Using LDA in GPAW, we calculate the mean nearest-neighbour distance of 13 crystals that contain tungsten one by one until one comes within 0.04 Å of 2.38 Å. The table below gives the mean atomic mass of each candidate, which is known beforehand.

```
candidate  structure  mean atomic mass (u)
AlWMoC          P3m1                    80
TaNbWC3         P3m1                    82
WMo3            Cmmm                   118
WO2           rutile                    72
WSiO4          F-43m                    46
BeWO4          F-43m                    43
VWMoC           P3m1                    86
TiW2N3         P-6m2                    76
K2WGeF12        Cmmm                    35
WSeS          P6_3mc                    98
WMo2            Cmmm                   125
AlW             Cmmm                   105
Sr2ZnWO6        I4/m                    52
```

Among crystals that contain tungsten, a higher mean atomic mass has mostly gone together with a larger mean nearest-neighbour distance in earlier results, which helps guide the choice here.

The first candidate, WSeS, gives 2.43 Å. The result is above the target, so we move to a lower mean atomic mass and try TaNbWC3, at 82 u. It gives 2.18 Å. Drawing a straight line through the last two points, the target should be near a mean atomic mass of 95 u. We take VWMoC (86 u), the nearest one left, and get 2.30 Å. We stopped here without a match. Going by the results so far and the rule we searched with, the crystal we want should have a mean atomic mass between 86 u and 98 u, but none of the untried candidates falls in that range. The closest we got was WSeS, at 2.43 Å.